# Finding a wanted minimum direct gap among crystals that contain sulfur

The aim is to find which of 13 crystals that contain sulfur has a minimum direct gap of 1.258 eV, within 0.100 eV. The minimum direct gap is calculated with PBE in GPAW, one candidate at a time. The following table gives the known mean atomic mass of every candidate.

\begin{tabular}{lrr}
\hline
candidate & structure & mean atomic mass (u) \\
\hline
Cd3TeSeS & Cm & 96.0 \\
KVSO2 & P4mm & 30.8 \\
Zn5Hg3S8 & P3m1 & 74.1 \\
Lu2ZrS2N2 & P-6m2 & 76.2 \\
MgZn2SeS2 & P3m1 & 49.7 \\
Zr2HfTiS8 & C2/m & 55.4 \\
CdSO4 & Pmn2\_1 & 34.7 \\
Zn3Cd3Se2S4 & P3m1 & 68.3 \\
CdHgS2 & R3m & 94.3 \\
Cd2HgS3 & P3m1 & 86.9 \\
CaS & rock salt & 36.1 \\
BiSbS3 & Pmc2\_1 & 85.4 \\
ZnPbS2 & R3m & 84.2 \\
\hline
\end{tabular}

Among crystals that contain sulfur, a higher mean atomic mass has mostly gone with a smaller minimum direct gap in earlier results, and the search makes use of this. The first calculation is made for Cd3TeSeS and yields 0.414 eV. Because the last result is too low, the search moves to a crystal with a lower mean atomic mass, namely Lu2ZrS2N2 (76.2 u). The result is 1.183 eV. This is close enough to the target of 1.258 eV, and the search among the crystals ends here.